Using UPET with PET-MAD-S 1.6, we search for the biaxial strain in the (001) plane giving AlGa3P4 (P-43m) a mean nearest-neighbour distance of 2.3508 Å, within 0.0020 Å. Any run has to use one of -2.4, -1.2, 0, +1.2 and +2.4 %.

First, at 0 %: 2.3623 Å. Next comes -2.4 %, chosen because stretching a crystal usually moves its atoms apart and the value so far is too high. This run gives 2.3424 Å. Next, a linear estimate: about -1.4 %. The nearest available setting is -1.2 %, and it gives 2.3522 Å. That is close enough to the target of 2.3508 Å, and the search stops here.